Finding the thickness of a hydrogen-capped film with (111) faces that gives Si (diamond) a chosen electron affinity

r2SCAN calculations in GPAW are used to find the thickness of a hydrogen-capped film with (111) faces at which the electron affinity of Si (diamond) equals 3.41 eV to within 0.02 eV. Runs are available at 6.3, 9.4, 12.6 and 15.7 Å and at no other settings.

A first calculation at 9.4 Å returns 3.61 eV.

That is above the target. To learn which way to go we need a second point, and at 15.7 Å the result is 3.76 eV.

Because the last step moved the result away from the target, we go the other way, to 6.3 Å. The result is 3.40 eV.

That is within the tolerance, and the search stops here, after three runs in total.